On the biaxial strain in the (001) plane required for a chosen band gap in SnSiO4 (P2)

The task is to determine the biaxial strain in the (001) plane that brings the band gap of SnSiO4 (P2) to 2.636 eV ± 0.007 eV, by calculations with PBEsol in VASP 6.6.1. Only the settings -2, -1, 0, +1 and +2 % can be computed.

Starting at 0 %, the calculation returns 2.650 eV. The value is above the target, but the direction of change is not yet known. At -2 %, a second run gives 2.582 eV.

The results at -2 % and 0 % bracket the target, so the next run is at -1 %, between them. It yields 2.616 eV. No setting meets the tolerance. The target of 2.636 eV lies between the results for -1 % and 0 %, which are neighbouring settings, but neither result is close enough. The closer is 0 %, with 2.650 eV. A straight line between the two results reaches the target at about -0.4 %.